PBE+U calculations in VASP, one candidate at a time, seek a maximum atomic spin moment of 1.9 μB (within 0.1 μB) among 9 crystals of space group I4/mmm. Earlier calculations give the following values of volume per atom for the candidates:

| candidate | volume per atom (Å³) |
|---|---|
| Sr3Li2V4O13 | 11.20 |
| Sr2VPO6 | 11.04 |
| K3Fe2F7 | 15.89 |
| Eu2Ru5Ge9 | 17.08 |
| SrCa2Mn2O6 | 13.20 |
| Sr5Cr3O10 | 13.92 |
| Ba3Fe2O6 | 15.99 |
| KNa2Mn2F7 | 15.21 |
| NiPb2AsO6 | 12.12 |

Earlier results for crystals of space group I4/mmm show that a larger volume per atom mostly goes with a larger maximum atomic spin moment. This guides the choice among the candidates.

The first candidate is Eu2Ru5Ge9, with a maximum atomic spin moment of 6.7 μB. The result is too high, so Sr2VPO6 follows, with a smaller volume per atom of 11.04 Å³. It yields 1.9 μB. With the result inside the tolerance of the target, this crystal is the one sought. The search took two runs.